Calculations with PBEsol in Quantum ESPRESSO 7.5 are used to determine the share of Al replaced by Ni at which the density of states near the Fermi level of Al (fcc) equals 0.430 states/eV per atom, within a tolerance of 0.010 states/eV per atom. Only the settings 0, 50, 75 and 100 % can be used in the calculations.

The first run, at 0 %, gives 0.407 states/eV per atom.

An extreme setting was tried first. Its result falls short of the target, which leaves settings on one side only. Next: 50 %, with 0.435 states/eV per atom. With this value the target of 0.430 states/eV per atom is met within the tolerance, and the search is finished.